### Screening sheets that contain cadmium for a target ionisation energy

Which of 8 sheets that contain cadmium has an ionisation energy of 6.466 eV, within 0.070 eV? We calculate the ionisation energy one candidate at a time with PBE+D3(BJ) in the unnamed code.

Earlier calculations provide the following band gaps for the candidates.

| candidate | form | band gap (eV) |
|---|---|---|
| MgCdCl4 | 5 layers | 3.98 |
| CaCdI4 | 3 layers | 2.37 |
| CaCdBr4 | single layer | 3.40 |
| CdMoTeO6 | single layer | 3.30 |
| MgCdI4 | 2 layers | 2.30 |
| ZnCd3Se4 | 2 layers | 1.43 |
| CdCl2 | 4 layers | 3.60 |
| CdBr2 | turned 180°, Br over Br | 3.12 |

For sheets that contain cadmium, earlier results suggest that the ionisation energy is mostly higher where the band gap is larger, and the search follows this trend.

Our first calculation, for MgCdI4, yields 6.241 eV. The value is too low, and CaCdI4, having a larger band gap of 2.37 eV, is therefore examined. It gives 6.463 eV. With this result the crystal meets the target of 6.466 eV, and we stop after two runs.